### Finding a crystal with a set elastic constant C12 among crystals of two elements

This part of the report searches 11 crystals of two elements for one with an elastic constant C12 of 25 GPa, within 6 GPa, and the elastic constant C12 of each candidate is calculated in turn with MACE-MPA-0 in MACE.

The following table summarises the volume per atom of each candidate as known from earlier calculations.

```
candidate             volume per atom (Å³)
Al2Ru (antifluorite)                  16.9
CaY (CsCl type)                       36.4
CoCu2 (I4/mmm)                        11.6
PtMo3 (Cu3Au type)                    15.7
Ni7Cu (Fm-3m)                         11.0
YS (rock salt)                        21.3
HfO2 (rutile)                         12.7
La4Sn3 (I-43d)                        33.5
BeNi (CsCl type)                       9.0
TaFe3 (Fm-3m)                         13.0
PbTe (rock salt)                      35.4
```

Since earlier results for crystals of two elements show that a larger volume per atom generally comes with a lower elastic constant C12, this was used as a guide in the search.

The search begins with HfO2, for which the calculation gives 177 GPa.

As this is too high, a crystal with a larger volume per atom was needed, so La4Sn3 (volume per atom of 33.5 Å³) came next and gave 15 GPa.

The value is below the target, so the search moves to a candidate with a smaller volume per atom. This is YS, whose volume per atom is 21.3 Å³, and it gives 26 GPa.

This is close enough to the target of 25 GPa, so this crystal is the one that was sought, found after three runs.